At which share of Zn replaced by Cd does the band gap of MgZnO2 (Pm) come to 1.117 eV, within 0.050 eV? This is answered by PBEsol calculations carried out in Quantum ESPRESSO 7.5. Results can be obtained at 0, 33.3, 66.7 and 100 % and at no intermediate or additional settings.

At 66.7 %, a value of 0.869 eV is obtained.

Since the result is too low and one run does not show the direction, 0 % is tried next. The result is 1.604 eV.

The linear estimate based on the last two runs is 44 %. Taking the nearest available setting, 33.3 %, yields 1.134 eV.

This result lies within the tolerance of the target value, so no further runs were made.